**Search over thickness of a film with (110) faces for a chosen band gap of InP (zinc blende)**

Using LDA in Quantum ESPRESSO, I search for the thickness of a film with (110) faces that gives InP (zinc blende) a band gap of 1.62 eV, with a tolerance of 0.04 eV. The geometries come from a prior relaxation carried out with PBEsol. The available settings are 4.2, 8.3, 12.5 and 16.6 Å. I cannot run the calculation at any other value.

The first run, at 16.6 Å, gives 0.84 eV.

Run one was made at the extreme setting and fell short of the target. With the remaining settings all on one side, 12.5 Å came next. Its result was 0.95 eV.

The change helped but not enough. Going on to 8.3 Å, I get 1.16 eV.

Moving the same way again, I run at 4.2 Å, since the last step did not go far enough. The result is 1.62 eV.

The value is within the tolerance, which completes the search in four runs.